To find which of 10 crystals of space group Pmm2 has a density of 12.8 g/cm³ within 0.3 g/cm³, I calculated the density for one candidate at a time with PBE in CP2K 2026.2. The mean atomic mass is already known for every candidate, as listed below.

| candidate | mean atomic mass (u) |
|---|---|
| ScCuTeO | 63.0 |
| ZrHf2SiO8 | 50.4 |
| NbGeSnC | 74.1 |
| ZnGeCS | 45.5 |
| In2Cd3Pt3 | 144.0 |
| Zr4Hf3Ge | 121.6 |
| KTiSO | 33.8 |
| Ta3Nb3As2P4 | 91.3 |
| PtIrWMo | 166.8 |
| SnPbSe2 | 121.0 |

What helps in picking candidates is that, for crystals of space group Pmm2, earlier results mostly pair a higher mean atomic mass with a higher density.

First up is NbGeSnC, with a density of 6.0 g/cm³. The result is below the target, so I moved to a crystal with a higher mean atomic mass, namely In2Cd3Pt3 (144.0 u). That gives 12.6 g/cm³. So this crystal is the one, found after two runs.